At which strain along [010] under uniaxial stress does the transverse strain of SiC (Imm2) come to 0.42 %, within 0.04 %? Runs with SevenNet-l3i5 in SevenNet 0.13.0 were made to find out. The set of settings was fixed in advance at -1.5, -0.75, +0.75 and +1.5 %, so runs could be made at these values only.

The first run, at +1.5 %, gave -0.35 %. So far the value had been too low. It is known that a crystal that is stretched in one direction usually shrinks across it. On that basis -0.75 % was chosen next, and it gave 0.21 %. From the last two runs, a linear estimate pointed to about -1.59 %. At -1.5 %, the nearest setting available, the result was 0.42 %. With this the target was reached within the tolerance. The search took three runs in total.